**A crystal with a target effective electron mass from a set of crystals that contain magnesium**

Target: an effective electron mass of 0.31 mₑ, within 0.01 mₑ, among 9 crystals that contain magnesium. Each candidate is calculated in turn with LDA in SIESTA 5.4.2. Earlier calculations give the minimum direct gap of each candidate, listed below.

<table>
<tr><th>candidate</th><th>structure</th><th>minimum direct gap (eV)</th></tr>
<tr><td>MgCd3Se2S2</td><td>Amm2</td><td>1.188</td></tr>
<tr><td>Mg4Te2SeS</td><td>P3m1</td><td>1.678</td></tr>
<tr><td>MgSe</td><td>rock salt</td><td>2.617</td></tr>
<tr><td>Mg5CdTe6</td><td>C2</td><td>1.135</td></tr>
<tr><td>Na2MgZnAs2</td><td>P-4m2</td><td>0.619</td></tr>
<tr><td>Mg2Al2Te2S3</td><td>P-3m1</td><td>2.672</td></tr>
<tr><td>MgZn3HgS5</td><td>R3m</td><td>1.067</td></tr>
<tr><td>MgZnMo2O8</td><td>P2</td><td>2.321</td></tr>
<tr><td>RbMgBO3</td><td>P6_3/mmc</td><td>4.260</td></tr>
</table>

Among crystals that contain magnesium, a larger minimum direct gap has mostly gone with a larger effective electron mass in earlier results. The search uses this as a guide.

First, RbMgBO3 is calculated: 0.41 mₑ. Too high, so we move to a smaller minimum direct gap: Mg2Al2Te2S3, with 2.672 eV, gives 0.31 mₑ. With the target of 0.31 mₑ met within tolerance, this crystal ends the search. In total, two runs were made.